The aim was to find the biaxial strain in the (0001) plane for which the volume per atom of HfTi6C7 (R-3m) equals 9.710 Å³ within 0.030 Å³. All runs used GFN1-xTB in tblite. Calculations are available only at the following settings: -4.5, -3, -1.5 and 0 %.

The first run, at -1.5 %, gives 9.889 Å³. It is known that stretching a crystal usually gives it more volume. As the value so far was too high, the search moved to -4.5 %, where the result was 9.513 Å³. From a linear estimate based on the last two runs, the target should be reached near -2.9 %. The run at -3 %, the nearest available setting, gives 9.700 Å³. The tolerance is thus satisfied, and the search terminates after three runs.